To identify which of 14 crystals of space group I-4m2 has a Debye temperature of 146.0 K within 10.0 K, we compute the Debye temperature of individual candidates sequentially with PET-OMat-S in UPET 0.3.1. Earlier calculations provide the volume per atom for every candidate, as summarised in the following table.

```
candidate,volume per atom (Å³)
In3As2P,28.55
Hf4CN2,13.57
Ga3As2P,22.80
TiNiRuSi2,14.08
CdHgTeSe,33.45
AlGa2PN2,13.93
Ca3LaIn4,29.54
Zn4BeSe5,22.30
Si4Ge2SnC3,15.56
Ga3B2N5,9.17
Zn5Te2S3,23.68
Mg4CdSe3S2,25.89
Al3As2P,22.61
Be4CdSe5,19.48
```

The choice of the next candidate is informed by earlier results for crystals of space group I-4m2, in which the Debye temperature tends to be lower where the volume per atom is larger.

1. The first candidate is Al3As2P, with a calculated Debye temperature of 422.9 K.
2. The value lies above the target. The next candidate, CdHgTeSe, has a larger volume per atom of 33.45 Å³ and gives 151.4 K.

With this result, the desired crystal has been found after two runs in total.